Here, PBEsol calculations in the unnamed plane-wave code locate the share of Se replaced by S that gives HgSe (wurtzite) a lattice parameter a of 4.185 Å to within 0.008 Å. Only the settings 0, 25, 50, 75 and 100 % are available for this search.

The search begins at 50 %, which yields 4.247 Å. This is above the target. One run does not show which way to move, so a second run follows at 0 %. It gives 4.341 Å. A linear estimate from the last two runs puts the target near 83 %. The run at 75 %, the closest setting available, gives 4.202 Å. The direction is right, the step too small. The next run, at 100 %, gives 4.160 Å. Between the neighbouring settings 75 % and 100 % the result passes 4.185 Å, yet neither setting reaches the tolerance. The search reports 75 % as the closest, with 4.202 Å, and estimates from a straight line that the target lies at about 85 %.